The aim is to identify one of 13 crystals that contain lead with a transverse speed of sound of 3.354 km/s, accurate to 0.080 km/s, and MACE-MPA-0 calculations in MACE are carried out candidate by candidate. The mean atomic mass of every candidate is already known and is listed in the following table.

| candidate | structure | mean atomic mass (u) |
|---|---|---|
| Ba2Zr3PbO9 | P4/mmm | 59.97 |
| CaGe2PbO6 | Fm-3m | 48.85 |
| Ca3In3CdPb | R-3m | 98.04 |
| CaRu2PbO6 | Imm2 | 54.54 |
| ZnPdRuPb | P4mm | 120.02 |
| Zr10AlSnPb6 | P-31m | 127.84 |
| Ge9Pb | R3m | 86.09 |
| Ba4Zr2SnPbO12 | I4/mmm | 62.48 |
| PbSe | rock salt | 143.09 |
| NbPbAsO6 | P312 | 52.34 |
| HfTi2Pb3O9 | Pmm2 | 69.32 |
| La8SnPb5 | I-4 | 161.86 |
| ZnBePb2As4 | I-42m | 98.56 |

Earlier results for crystals that contain lead point to a common trend: where the mean atomic mass is higher, the transverse speed of sound is mostly lower. This relation guided the choice of candidates.

1. The first calculation, for Ge9Pb, returns 2.303 km/s.
2. Because the last value is too low, CaGe2PbO6 is chosen next for its lower mean atomic mass of 48.85 u, yielding 3.759 km/s.
3. A straight line through the last two points indicates a mean atomic mass of about 59.21 u, and Ba2Zr3PbO9, whose mean atomic mass of 59.97 u is the nearest among the rest, returns 3.490 km/s.
4. Drawing a straight line through the two most recent results places the target at a mean atomic mass of roughly 65.59 u, which leads to Ba4Zr2SnPbO12 (62.48 u) and a result of 3.314 km/s.

The crystal thus satisfies the requirement, and the search concluded after four runs.